### InCo3PbS2 (R-3m): locating the biaxial strain in the (0001) plane that yields a chosen volume per atom

Using PBEsol in VASP 6.6.1, runs on InCo3PbS2 (R-3m) are made at several values of biaxial strain in the (0001) plane until the volume per atom comes to 14.619 Å³, within 0.050 Å³. Only the settings -4.5, -3, -1.5 and 0 % were available for the calculations.

The first run, at −1.5 %, gave 15.246 Å³.
It is known that stretching a crystal usually gives it more volume. As the present value is too high, the search moved to −3 %, which gave 14.924 Å³.
A linear estimate from the last two results places the target near −4.4 %. The run at −4.5 %, the closest setting available, gave 14.613 Å³.
The result agrees with the target of 14.619 Å³ within the tolerance, so no further runs are needed. The search took three runs.